### Matching a target minimum direct gap within crystals that contain indium

This search covers 14 crystals that contain indium. It looks for a minimum direct gap of 2.50 eV, within 0.08 eV. Each run is an LAK calculation in VASP for a single candidate. The mean nearest-neighbour distance of each candidate is known from earlier calculations. The values are listed below.

| candidate | structure | mean nearest-neighbour distance (Å) |
|---|---|---|
| ScInBN3 | P3m1 | 2.118 |
| InN | rock salt | 2.354 |
| NbVIn2O8 | P2 | 1.919 |
| Al2InSb3 | P3m1 | 2.735 |
| AlGaIn2As4 | P3m1 | 2.556 |
| AlIn3N4 | P3m1 | 2.069 |
| InAlSb2 | R3m | 2.758 |
| InAgSeS | I2_12_12_1 | 2.571 |
| YInH6O6 | P-6 | 1.163 |
| AlGaIn2N4 | P3m1 | 2.011 |
| Ga3In2As5 | Imm2 | 2.528 |
| AlInP2 | Pmn2_1 | 2.423 |
| LiInSe2 | R-3m | 2.814 |
| InBP2 | P-4m2 | 2.203 |

Among crystals that contain indium, a larger mean nearest-neighbour distance mostly goes with a smaller minimum direct gap. Earlier results show this. The search uses it as a guide.

The first candidate is Al2InSb3. Its minimum direct gap comes out as 0.99 eV.

The result falls short. The search moves to a smaller mean nearest-neighbour distance. The candidate is AlGaIn2N4, at 2.011 Å. The result is 1.07 eV.

The last result is too low. A crystal with a smaller mean nearest-neighbour distance is next. This is YInH6O6, with a mean nearest-neighbour distance of 1.163 Å. It gives 3.54 eV.

The value lies above the target. So the next candidate should have a larger mean nearest-neighbour distance. NbVIn2O8 is chosen, at 1.919 Å. Its result is 2.47 eV.

This is the crystal looked for. The search concludes.